Among 12 films that contain aluminium, one with a work function of 3.828 eV within 0.040 eV is sought. Candidates are calculated one after the other with PBE using VASP.

Earlier calculations provide the mean nearest-neighbour distance for every candidate. These values are collected below.

```
candidate,crystal structure,film,mean nearest-neighbour distance (Å)
AlAs(001),rock salt,15.9 Å,2.5873
TiAlMo2(001),–,"10 Å, Al at the surface",2.6568
Al5In2(11-20),R-3m,7.7 Å,2.8219
AlPt2Ge3(100),–,"12 Å, Al at the surface",2.4783
Al2NiCu(110),P4/mmm,8.3 Å,2.4915
AlCu5(100),C2/m,6.3 Å,2.5638
AlNi2Sb(100),Pmn2_1,3.9 Å,2.4009
Al4GaN5(100),C2/m,8.4 Å,1.9067
AlGaCd(001),–,"9 Å, Cd at the surface",2.8614
Al4NiCu(100),–,"13 Å, Ni at the surface",2.5536
MnAlInCu(110),P4mm,4.2 Å,2.5847
Al3Cu2(0001),P-3m1,5.1 Å,2.5064
```

As earlier results for films that contain aluminium show, those with a larger mean nearest-neighbour distance mostly have a smaller work function, and this relationship informs the order in which candidates are examined. Starting with Al3Cu2(0001), the calculated work function is 4.333 eV. Since the result exceeds the target, the next candidate is chosen with a larger mean nearest-neighbour distance. This is Al5In2(11-20), with a mean nearest-neighbour distance of 2.8219 Å, and its calculation yields 3.847 eV. As this value is within the tolerance of the target, the search is concluded, and this crystal is the one sought.